Which strain along [111] under uniaxial stress puts the volume per atom of LiAl3 (Cu3Au type) at 16.292 Å³, within 0.006 Å³? Calculations with CHGNet 0.3.0 in the chgnet package settle it. Runs are only available at -0.75, 0, +0.75 and +1.5 %.

At 0 % the result is 16.317 Å³. So far the result is too high. Because stretching a crystal usually gives it more volume, the setting moves to -0.75 %, which gives 16.291 Å³. That is close enough, so the search stops after two runs.